For Mg2GeSnP4 (I-4), we look for the share of P replaced by As that brings the maximum zone-centre vibration frequency to 381.2 cm⁻¹, allowing a tolerance of 3.0 cm⁻¹. Each run is an r2SCAN calculation in the unnamed plane-wave code. For this question, results are available only for 0, 25, 50, 75 and 100 %.

The first run, at 100 %, gives 297.8 cm⁻¹. Since the first run sat at an extreme setting and gave too low a value, only one direction is left to search. The next run used 50 %. It gave 357.6 cm⁻¹.

Fitting a straight line to the last two points, we expect the target at roughly 30 %. The closest available choice, 25 %, yields 373.9 cm⁻¹. We moved in the right direction but did not go far enough. The next run is at 0 %, further on, and gives 380.7 cm⁻¹. The run at 0 % gives 380.7 cm⁻¹, close enough to 381.2 cm⁻¹, and the search ends after four runs.